For SiGe2 (I4_1/amd), a density of 4.333 g/cm³ is targeted, with a tolerance of 0.007 g/cm³. The biaxial strain in the (001) plane is varied, and each setting is calculated with PET-OMAD-S in UPET. The search is restricted to 0, +1, +2 and +3 %, since runs are possible at these settings alone.

Starting at 0 %, the calculation returns 4.423 g/cm³. It is known that stretching a crystal usually lowers its density. With the current value too high, this fixes the side on which the next setting lies. The run at +2 % gave 4.331 g/cm³. With this result, the target of 4.333 g/cm³ is met within the tolerance. The search is complete.